## Searching crystals of two elements for a target density

Which of 13 crystals of two elements has a density of 5.8 g/cm³, within 0.2 g/cm³? We calculate the density one candidate at a time with PBE in VASP 6.6.1. We already have the mean atomic mass for all candidates, as listed below.

<table>
<tr><th>candidate</th><th>structure</th><th>mean atomic mass (u)</th></tr>
<tr><td>Sn3C5</td><td>Im-3m</td><td>52</td></tr>
<tr><td>PtS2</td><td>P6_3/mmc</td><td>86</td></tr>
<tr><td>Zn3As</td><td>Cu3Au type</td><td>68</td></tr>
<tr><td>Be2Br3</td><td>P4/mbm</td><td>52</td></tr>
<tr><td>Co2Te</td><td>I4/mmm</td><td>82</td></tr>
<tr><td>AlRu4</td><td>P6/mmm</td><td>86</td></tr>
<tr><td>AlN</td><td>Cmcm</td><td>20</td></tr>
<tr><td>Ru4B</td><td>Pm-3m</td><td>83</td></tr>
<tr><td>Nb2H3</td><td>P4/mmm</td><td>38</td></tr>
<tr><td>Sr2V</td><td>P6/mmm</td><td>75</td></tr>
<tr><td>Sb4O</td><td>I4/mmm</td><td>101</td></tr>
<tr><td>NiSi</td><td>Pmma</td><td>43</td></tr>
<tr><td>TiAl3</td><td>Fm-3m</td><td>32</td></tr>
</table>

In earlier results for crystals of two elements, the ones whose mean atomic mass is higher mostly have a density that is higher, so the mean atomic mass is a useful guide here. The search begins with Sn3C5. Its density is 6.7 g/cm³. The value lies above the target, and NiSi, whose mean atomic mass of 43 u is lower, is tried next. The result is 6.3 g/cm³. From a straight line through the last two results, the target lies at a mean atomic mass of about 32 u. The best match left is TiAl3, with 32 u, and it gives 3.3 g/cm³. A straight line through the last two results puts the target at a mean atomic mass of about 41 u. Of the candidates left, Nb2H3 comes nearest (38 u), and it gives 5.8 g/cm³. That matches the target of 5.8 g/cm³, and the search ends after four runs.